**Searching crystals that contain zinc for a given band gap**

Exercise: which of 17 crystals that contain zinc has a band gap of 0.643 eV, within 0.080 eV? The band gap is calculated with PBE in the unnamed plane-wave code, one candidate at a time.

Start from formation energy, known for each candidate from earlier calculations.

```
candidate,structure,formation energy (eV/atom)
MnZn3,Cu3Au type,-0.0177
Ti2ZnGeO6,R3,-2.2436
Zn3Te2Se,P3m1,-0.5235
ZnPd4Pb,P-6m2,-0.2791
ZnCuPb2O4,P4/mmm,-0.8389
K4ZnP2,R-3m,-0.4188
ZnCd4Se5,Imm2,-0.6389
ZnCdCu2F8,Cmme,-1.8270
Zn5TeSe4,I-4m2,-0.6471
ZnSiN2,P3m1,-0.4307
MgZn3Cd2Se3S3,P31m,-0.7634
MgZnO2,P-4m2,-2.0114
ZnCd3Te2Se2,Fmm2,-0.5363
MgZnSe2,P4/mmm,-0.8093
Ca2Zn3Te3Se2,R3m,-0.8973
MgZnO2,Pmc2_1,-2.0267
HfZn2AuPd4,R-3m,-0.5137
```

Guide: in earlier results for crystals that contain zinc, the band gap is mostly smaller where the formation energy is higher. We start with ZnCdCu2F8: 0.961 eV. Since the value is too high, Ca2Zn3Te3Se2 follows, its formation energy being higher at -0.8973 eV/atom. It yields 0.593 eV. This is the one looked for. It agrees with 0.643 eV within the tolerance.